Finding the pressure that gives GaIn5Sb6 (C2/m) the wanted lattice parameter c

The question here is at which pressure the lattice parameter c of GaIn5Sb6 (C2/m) reaches 8.7895 Å, within 0.0050 Å. Calculations with PBE in VASP are used to answer it. The available settings are limited to 0, 0.5, 1 and 2 GPa, and no runs are possible between or beyond them.

The search begins at 1 GPa. The result is 8.7371 Å. So far the result is too low. It is known that pressure usually shortens the lattice parameters, and this points to 0 GPa as the next setting. That run gives 8.7871 Å. That is within the accepted range of the target, so the search finishes here.